Here we search for the biaxial strain in the (111) plane that brings the maximum atomic spin moment of Fe3RhN (Pm-3m) to 2.086 μB, to within 0.010 μB. Each trial is a calculation with PBE in GPAW. It is important to know that the atomic positions and cell shapes came from an earlier relaxation with LDA. Only -1.6, -0.8, 0, +0.8 and +1.6 % are available as settings for the runs, and any answer must be chosen from among them.

To get started, we calculate at 0 % and obtain 2.145 μB. So far the result is too high. With only one point we do not know which way the setting should move, so a second run at −0.8 % follows, giving 2.085 μB.

That result is close enough to the target, 2.086 μB, and the search ends after two runs. Interpolating between the calculated points, we estimate that the value would be exactly 2.086 μB at roughly −0.787 %.